Target: a volume per atom of 26.81 Å³ ± 0.02 Å³ for BaSe3 (P-42_1m). Runs with PBEsol in VASP 6.6.1 vary the strain along [100] under uniaxial stress until the target is met. Runs are possible only at -3, -1.5, 0, +1.5 and +3 %.

The first run, at 0 %, gives 26.94 Å³. The current result is too high. It is known that stretching a crystal usually gives it more volume. This points to −1.5 %, which gives 26.82 Å³. The result is close enough to the target of 26.81 Å³. The search stops here.